The question was which of 15 crystals of space group P4/mmm that contain oxygen has a minimum direct gap of 3.2 eV, to within 0.1 eV. I calculated the minimum direct gap for one candidate at a time with LDA in GPAW 26.7.0.

Earlier calculations already give us the formation energy for every candidate, listed here:

\begin{tabular}{lr}
\hline
candidate & formation energy (eV/atom) \\
\hline
Sr2TiSnO6 & -3.05 \\
BaTi2PbO6 & -3.04 \\
BaCaZr2O6 & -3.59 \\
K2TaNbO6 & -2.99 \\
NbInPb2O6 & -2.02 \\
Ba2TiSnO6 & -3.03 \\
Ca2TiSnO6 & -2.94 \\
LiGaO2 & -2.12 \\
BaZr2PbO6 & -3.22 \\
Mg3ZnO4 & -2.69 \\
BaSn2PbO6 & -2.13 \\
TaAlSn2O6 & -2.46 \\
ZrHfGe2O6 & -2.38 \\
BaHf2PbO6 & -3.25 \\
ZrTi2Pb3O9 & -2.64 \\
\hline
\end{tabular}

Among crystals of space group P4/mmm that contain oxygen, a higher formation energy usually goes with a smaller minimum direct gap, at least in earlier results. That steered which candidates I picked.

1. I started with BaCaZr2O6, which came out at 3.5 eV.
2. Since the result is above the target, I picked BaHf2PbO6, whose formation energy is higher, at −3.25 eV/atom. It came out at 3.6 eV.
3. The result for BaHf2PbO6 moved away from the target, against the rule of thumb, so the formation energy is clearly not all that counts. With the result too high, I turned to BaTi2PbO6, which has a higher formation energy (−3.04 eV/atom), and obtained 1.9 eV.
4. Drawing a straight line through the two latest results gives about −3.20 eV/atom for the formation energy. BaZr2PbO6, at −3.22 eV/atom, is the nearest of the remaining crystals, and its result was 3.5 eV.
5. A linear estimate from the last two points suggests a formation energy of roughly −3.19 eV/atom. The closest remaining candidate is Sr2TiSnO6 at −3.05 eV/atom, which gave 3.1 eV.

So this is the crystal in question, and the search ended after five runs.